# Worked example: a target formation energy among crystals that contain gallium

Problem: 11 crystals that contain gallium are candidates for a formation energy of -0.46 eV/atom, within 0.06 eV/atom. We calculate them one by one with PBEsol in SIESTA. For each candidate, the mean atomic mass is given:

```
candidate,mean atomic mass (u)
Y2Sc4GaN7 (I4mm),37.5
AlGaCuSe4 (I-4),68.0
GaInAsN (Pm),68.4
Ga3AlAs4 (P-43m),67.0
GaN (P4_2/mnm),41.9
Ga2Pt (antifluorite),111.5
GaCuO2 (R3m),41.3
Mg2GaAgS4 (Pmn2_1),44.3
BaGa2CdPd (P4/nmm),99.1
Ga2HgS4 (P1),66.9
ScGaO3 (R3m),32.5
```

For crystals that contain gallium, earlier results show that those with a higher mean atomic mass mostly have a higher formation energy, so the choice follows mean atomic mass.

Calculating GaInAsN first yields a formation energy of -0.12 eV/atom. This is too high, so a crystal with a lower mean atomic mass comes next: Ga2HgS4, with a mean atomic mass of 66.9 u. It gives -0.73 eV/atom. This is too low, so a crystal with a higher mean atomic mass comes next: AlGaCuSe4, with a mean atomic mass of 68.0 u. It gives -0.48 eV/atom. The search ends here: this crystal is the one sought, after three runs.